### Films that contain bismuth screened for electron affinity

The task is to find, among 8 films that contain bismuth, one with an electron affinity of 4.037 eV, within 0.020 eV. Candidates are calculated one by one with HSE06 in VASP. The crystal structures were relaxed beforehand with LDA.

The band gap of every candidate has been calculated before. These values appear in the table.

| candidate | crystal structure | film | band gap (eV) |
|---|---|---|---|
| BaBiClO2(100) | Cmcm | 11.6 Å | 3.054 |
| Bi3SbTe5Se(010) | Cm | 8.6 Å | 0.780 |
| BiSeI(010) | Pnma | 6.3 Å | 1.849 |
| BiSb(11-20) | R3m | 8.8 Å | 0.321 |
| Zn2Ge2BiAs3(110) | – | 8 Å, Bi at the surface | 0.622 |
| Al2BiAs(11-20) | R3m | 8.4 Å | 1.208 |
| Bi2Se3(100) | Pnma | 11.6 Å | 1.498 |
| Ga4BiSbP2(11-20) | – | 8 Å, Bi at the surface | 1.405 |

For films that contain bismuth, band gap and electron affinity mostly move in opposite directions in earlier results. A larger band gap thus points to a smaller electron affinity. This rule is limited to films that contain bismuth.

1. First comes Al2BiAs(11-20). The calculated electron affinity is 3.793 eV.
2. Since the result is too low, the next choice is BiSb(11-20), with a smaller band gap of 0.321 eV. The calculation gives 4.178 eV.
3. A straight line through the last two results puts the target at a band gap of about 0.646 eV. Of the remaining candidates, Zn2Ge2BiAs3(110) comes nearest, at 0.622 eV. It gives 4.033 eV.

Its result meets the target of 4.037 eV. This crystal is the answer.